Goal: a lattice parameter a of 9.82 Å ± 0.01 Å for Cr2FeS4 (spinel), by varying the pressure. Calculations: PBE, VASP. The search is restricted to the settings 0, 2, 4 and 8 GPa.

At 0 GPa: 9.90 Å.

The current value is too high. As pressure usually shortens the lattice parameters, 4 GPa is the setting to try next. It gives 9.75 Å.

The last two runs, joined by a straight line, point to about 2.1 GPa. At 2 GPa, the closest available, the result is 9.82 Å.

This is within the tolerance of the target, so the search ends.